For YTaGe2O8 (I-4m2), the band gap depends on the strain along [001] under uniaxial stress. This search finds the strain along [001] under uniaxial stress that gives a band gap of 3.65 eV, within 0.02 eV. The calculations are done with PBEsol in VASP. Calculations are restricted to the settings 0, +1.5, +3 and +4.5 %.

The first run is at +1.5 %. It gives 3.58 eV. Since the value is too low, the setting has to change. Which way to change it is unknown after one run. The run at +3 % gives 3.39 eV.

The direction was wrong. A run at 0 %, on the opposite side, follows. The result is 3.65 eV. This value lies within the tolerance. The search is complete after three runs.